## Finding the strain along [11-20] under uniaxial stress that gives ScAlO3 (R3m) a chosen volume per atom

The question is which strain along [11-20] under uniaxial stress brings the volume per atom of ScAlO3 (R3m) to 10.40 Å³, within 0.01 Å³. Calculations with PBEsol in VASP 6.6.1 answer it. The available settings are -2, -1, 0, +1 and +2 %. No others can be run.

First setting: 0 %. Result: 10.36 Å³. The value so far is too low. It is known that stretching a crystal usually gives it more volume. This points to +1 %. The run there gave 10.40 Å³. This is within the tolerance. The search ends.